We're looking among 9 films that contain nickel for one with a density of states near the Fermi level of 0.49 states/eV per atom, give or take 0.03 states/eV per atom. Each candidate is calculated with BLYP in SIESTA, one after the other. We can start from what earlier calculations tell us, namely the mean nearest-neighbour distance of each candidate:

| candidate | film | mean nearest-neighbour distance (Å) |
|---|---|---|
| MnZnNi2(110) | 8 Å, Mn at the surface | 2.515 |
| CoNi2(0001) | 12 Å, Ni at the surface | 2.452 |
| CoNiPt(0001) | 12 Å, Pt at the surface | 2.452 |
| FeCoNi(0001) | 12 Å, Fe at the surface | 2.452 |
| CoNiCu(0001) | 12 Å, Cu at the surface | 2.452 |
| FeNiCu3(001) | 11 Å, Fe at the surface | 2.480 |
| NiCu3Ag(001) | 11 Å, Ag at the surface | 2.526 |
| ZnNi(110) | 8 Å, Zn at the surface | 2.504 |
| AlNiCu3(001) | 11 Å, Al at the surface | 2.537 |

The choice is guided by earlier results for films that contain nickel, in which a larger mean nearest-neighbour distance mostly came with a lower density of states near the Fermi level.

1. The first candidate is AlNiCu3(001), which gives 0.45 states/eV per atom.
2. Since that's too low, we look for a smaller mean nearest-neighbour distance. For NiCu3Ag(001) the mean nearest-neighbour distance is 2.526 Å, and the result is 0.46 states/eV per atom.

This result falls within the tolerance, which makes this crystal the one being looked for.